Our question concerns LiF (rock salt): for which share of F replaced by Cl is its mean nearest-neighbour distance equal to 2.1877 Å, within a tolerance of 0.0300 Å? We answer it by calculation, using SIESTA with PBEsol. The calculations can be carried out only at the following settings: 0, 25, 50, 75 and 100 %.

The first run, at 0 %, gives 2.0136 Å. With the first run at an end of the range and its result too low, the remaining candidates lie on one side. 50 % is run next and gives 2.3054 Å. A straight line through the last two results reaches the target at about 30 %. The nearest available setting is 25 %, which gives 2.1998 Å. The value of 2.1998 Å at 25 % lies within the tolerance of the target, 2.1877 Å, so no further runs are required. The search took three runs.